Screening crystals of three elements by maximum zone-centre phonon frequency without LO shift

We search 11 crystals of three elements for one with a maximum zone-centre phonon frequency without LO shift of 127 cm⁻¹, within 20 cm⁻¹. Each candidate is calculated in turn with optB88-vdW in CP2K.

The mean nearest-neighbour distance of each candidate is known from previous calculations and is given in the table.

```
candidate	structure	mean nearest-neighbour distance (Å)
Ga2PN	P3m1	2.0991
Si2Ge3Sn	Imm2	2.4640
CuScO2	R-3m	1.9226
GeSb2Se4	I-4m2	2.8699
Al2TeSe2	R3m	2.6299
TaReS4	P-6m2	2.4406
Ge2Sb2Te5	P-3m1	3.0456
NbSnS4	P-3m1	2.5582
PtSnS4	P-3m1	2.5218
TiPdGe	half-Heusler	2.5893
AlAuO2	P6_3/mmc	1.9874
```

The choice is guided by a trend seen in earlier results for crystals of three elements: a larger mean nearest-neighbour distance mostly means a lower maximum zone-centre phonon frequency without LO shift.

Our first choice is PtSnS4, with a result of 338 cm⁻¹. This is too high, so we go to a crystal with a larger mean nearest-neighbour distance: GeSb2Se4, whose mean nearest-neighbour distance is 2.8699 Å. It gives 131 cm⁻¹. The search ends here, since this crystal is the one sought.